## On the biaxial strain in its plane required for a given ionisation energy of PbO (single layer)

To find the biaxial strain in its plane at which PbO (single layer) has an ionisation energy of 4.658 eV (within 0.005 eV), I ran a series of PBEsol calculations in VASP. The available settings are limited to 0, +0.5, +1 and +1.5 %, so the answer has to be taken from among these.

At 0 %, the calculation gives 4.688 eV.

With the first run at the end of the available range giving a value that is too high, all remaining settings lie on one side of it. Of these, +1 % is tried next and gives 4.625 eV.

Drawing a straight line through the two most recent points puts the target near +0.48 %, so the next run is at +0.5 %, the closest setting available, and it yields 4.655 eV.

This meets the target within the tolerance. The search is complete after three runs.